Selecting one of the crystals of space group P3m1 by its maximum zone-centre phonon frequency without LO shift

A maximum zone-centre phonon frequency without LO shift of 384.9 cm⁻¹, within 6.0 cm⁻¹, is sought among 13 crystals of space group P3m1. Candidates are calculated one after another with PBE+D3(BJ) in the unnamed plane-wave code. Earlier calculations provide the bulk modulus of all candidates. They are collected in the table below.

```
candidate	bulk modulus (GPa)
HfSeS	37.51
Hf3SeS5	38.64
W2Te3Se	51.43
WMoSe2S2	60.81
ReWSeS3	51.16
NbSnSe2S2	40.02
ScInCS	62.11
Ge2SeS3	39.65
NbWSeS3	59.42
Zr2Se3S	36.80
Nb2SeS3	54.01
Ti2Te3Se	37.81
HfSnSe2S2	35.31
```

Earlier results for crystals of space group P3m1 suggest a rule. A higher bulk modulus mostly comes with a higher maximum zone-centre phonon frequency without LO shift. Candidates were chosen with this in mind.

1. W2Te3Se is calculated first. Its maximum zone-centre phonon frequency without LO shift comes out as 273.9 cm⁻¹.
2. This is too low. A crystal with a higher bulk modulus is next. This is ScInCS, with a bulk modulus of 62.11 GPa. It gives 616.0 cm⁻¹.
3. A straight line through the two latest results points to a bulk modulus near 54.90 GPa. Nb2SeS3 has a bulk modulus of 54.01 GPa, the closest among those left. The result is 387.1 cm⁻¹.

This is the crystal that was looked for. No further crystals were checked.